You want to know what share of As replaced by Sb brings the mean nearest-neighbour distance of Ga2InAs2P (Imm2) to 2.42 Å, give or take 0.01 Å. I find out with r2SCAN in VASP. Keep in mind that the setup allows 0, 25, 50, 75 and 100 % and nothing else.

I start at 25 % and get 2.44 Å. The value lies above the target. To find the direction, I add a run at 50 %, which gives 2.46 Å. Since the last step moves away from the target, I run 0 % instead and get 2.42 Å. It falls within the tolerance, which ends the search after three runs.

You can find every run from above in this table, kept in the order in which I made them.

| share replaced (%) | mean nearest-neighbour distance (Å) |
|---|---|
| 25 | 2.44 |
| 50 | 2.46 |
| 0 | 2.42 |